Identification of a crystal with a prescribed work function among films with (100) faces

To identify which of 10 films with (100) faces reaches a work function of 4.66 eV within 0.08 eV, the work function is calculated candidate by candidate with PBEsol as implemented in the unnamed code. As a starting point, the mean nearest-neighbour distance of each candidate, as determined in earlier calculations, is shown below.

| candidate | crystal structure | film | mean nearest-neighbour distance (Å) |
|---|---|---|---|
| TiTa2Nb2N5(100) | C2/m | 13.9 Å | 2.0919 |
| CoRuSi2(100) | P2_1 | 13.7 Å | 2.3062 |
| SrRu2As2(100) | I4/mmm | 6.2 Å | 2.5553 |
| MgZnO2(100) | Cmmm | 15.5 Å | 1.9216 |
| Cu2AgSn(100) | Pmn2_1 | 8.9 Å | 2.6454 |
| ZrHfSi2(100) | Pmn2_1 | 7.5 Å | 2.5326 |
| WSiO4(100) | Cmmm | 12.7 Å | 1.8176 |
| In3SbTe2(100) | Immm | 4.3 Å | 2.8794 |
| Ru2SiGe(100) | P2_1 | 14.3 Å | 2.4205 |
| VO2(100) | P4_2/mnm | 9.1 Å | 1.8255 |

Among films with (100) faces, a larger mean nearest-neighbour distance has been found in earlier results to go mostly with a smaller work function, and the selection was guided accordingly.

1. A value of 4.38 eV is found for the first candidate, In3SbTe2(100).
2. The result lies below the target. Accordingly, Cu2AgSn(100), whose mean nearest-neighbour distance of 2.6454 Å is smaller, is calculated next and gives 4.59 eV.

This crystal is therefore the one that was sought, and the search was concluded after two runs.